This section searches for the biaxial strain in the (001) plane at which Ga2InAs3 (I-4m2) has a volume per atom of 25.91 Å³, within 0.01 Å³. The runs use CHGNet 0.3.0 in the chgnet package. At present, the runs are limited to -0.8, 0, +0.8 and +1.6 %.

A first calculation at 0 % yields 25.76 Å³.

So far the result is too low, and stretching a crystal usually gives it more volume. This points to +1.6 % as the next setting. It gives 25.90 Å³. That result is close enough to 25.91 Å³, and the search stops after two runs.